## Adjusting the biaxial strain in the (001) plane to obtain a target density for SnPb2S3 (Immm)

Calculations with WC in GPAW were used to establish the biaxial strain in the (001) plane at which SnPb2S3 (Immm) attained a density of 6.729 g/cm³, with a tolerance of 0.020 g/cm³. The grid of settings comprised 0, +1.5, +3 and +4.5 % only.

The search began at 0 %, where the value was 6.984 g/cm³. The run so far had given a value that was too high. The next setting, +3 %, was taken on the side indicated because stretching a crystal usually lowers its density. It yielded 6.733 g/cm³. This was within the tolerance, and the search ended.